Using VASP with PBE, we search for the pressure giving TaNb2VN4 (R3m) a density of 9.569 g/cm³, within 0.007 g/cm³. We can run at 0, 1.5, 3 and 4.5 GPa only.

The first run, at 0 GPa, gives 9.524 g/cm³.

It is known that pressure raises the density. As the current value is too low, the search moves to 1.5 GPa and obtains 9.572 g/cm³.

This lies within the tolerance of the target, so the search ends after two runs.